The question addressed by these PBE calculations in CP2K is at which biaxial strain in the (0001) plane the density of GaInAs2 (R3m) equals 5.22 g/cm³, within a tolerance of 0.01 g/cm³. Runs can be performed at -1.5, -1, -0.5 and 0 %, and at no settings in between.

We start at −1.5 %, where the calculation yields 5.26 g/cm³.

At this point the result is too high. It is known that stretching a crystal usually lowers its density. This points the search toward −1 %, where the value is 5.22 g/cm³. That value is close enough to the target of 5.22 g/cm³, and no further runs are needed.